The question here is which of 12 crystals that contain indium has a maximum zone-centre phonon frequency without LO shift of 222 cm⁻¹, within 20 cm⁻¹. I calculated the maximum zone-centre phonon frequency without LO shift for one candidate at a time with PBEsol in Quantum ESPRESSO.

The volume per atom of each candidate is known from earlier calculations and is listed in the following table.

```
candidate              volume per atom (Å³)
ScAlIn2N4 (Pm)                        13.77
In3As2P (I-4m2)                       27.24
Ti3InN (Pm-3m)                        14.28
LiInO2 (I4_1/amd)                     10.83
Sc3InC (Pm-3m)                        18.24
NbInPt (half-Heusler)                 19.79
Al2InSbAs2 (I-4m2)                    26.59
AlInAsP (Pmm2)                        23.99
In2CdSe4 (I-4)                        28.04
InCuO2 (P6_3/mmc)                     13.55
Sc2AlInN4 (P4mm)                      10.94
ScInN2 (I4_1/amd)                     11.90
```

The choice was guided by earlier results for crystals that contain indium, in which a larger volume per atom mostly came with a lower maximum zone-centre phonon frequency without LO shift.

1. A first calculation for Sc2AlInN4 gave 737 cm⁻¹.
2. As the result was above the target, the next candidate needed a larger volume per atom. In2CdSe4, with 28.04 Å³, gave 215 cm⁻¹.

With this result inside the tolerance, this crystal is the one sought, found after two runs.